# Locating a chosen net spin moment per atom among crystals of space group P4mm that contain nickel

Among 14 crystals of space group P4mm that contain nickel, we seek one with a net spin moment per atom of 1.525 μB within 0.040 μB. The calculations use PBE as implemented in GPAW, one candidate at a time. The table gives the volume per atom of the candidates, taken from earlier calculations.

```
candidate   volume per atom (Å³)
TaFeNiPt                    14.2
MnFe2Ni8Pt                  11.7
FeNiPtMo                    13.6
MnFeNi9Pd                   11.6
MnFeCoNi9                   11.2
Fe2Co3Ni3                   11.1
MnFeCo3Ni3                  11.3
Fe2Co2NiPt                  12.2
FeNi2Pt                     12.5
CoNiSiGe                    12.1
CoNiCuPt                    12.5
MnFeNi2                     11.0
MnGaNiAg                    14.1
FeNi4Pd2Pt                  12.9
```

In earlier results for crystals of space group P4mm that contain nickel, a larger volume per atom usually accompanies a smaller net spin moment per atom. Candidates are chosen with this in mind. The search begins with FeNi2Pt. Its net spin moment per atom is 1.093 μB. The value lies below the target, so we move to a smaller volume per atom. MnFeCo3Ni3 has 11.3 Å³ and gives 1.506 μB. This crystal is therefore the one sought, and the search ends.